Which biaxial strain in the (0001) plane gives the band gap we want for C (P6_3/mmc)

This search looks for the biaxial strain in the (0001) plane at which the band gap of C (P6_3/mmc) hits 7.687 eV to within 0.030 eV, using non-SCC DFTB as implemented in DFTB+ 25.1. Only -0.8, 0, +0.8 and +1.6 % are available as settings for a run.

We start at 0 % and get 7.499 eV. Too low, but one point says nothing about the direction. A second run at +1.6 % gives 7.064 eV. A straight line through the last two runs reaches the target at about -0.69 %. The nearest setting we can use is -0.8 %, and it gives 7.704 eV. This is close enough. The answer is -0.8 %, with 7.704 eV.

For reference, here are all the runs from this entry, in the order they were done.

```
strain (%)  band gap (eV)
0                   7.499
1.6                 7.064
-0.8                7.704
```